## Search over pressure for a prescribed lattice parameter a of NiICl (R3m)

At which pressure does the lattice parameter a of NiICl (R3m) come to 3.71 Å within 0.01 Å? This was determined from a series of PBE+D3(BJ) calculations performed with GPAW 26.7.0. Runs are available at 0, 1, 2 and 4 GPa and at no other settings.

At 2 GPa, the calculated value is 3.66 Å. Because pressure usually shortens the lattice parameters, a result that is too low points towards 1 GPa. The calculation at that setting gives 3.69 Å.

A linear estimate based on the last two points places the target near 0.3 GPa. We therefore ran at 0 GPa, the closest setting available, and obtained 3.71 Å. With 3.71 Å at 0 GPa, the target of 3.71 Å is reached. The search took three runs.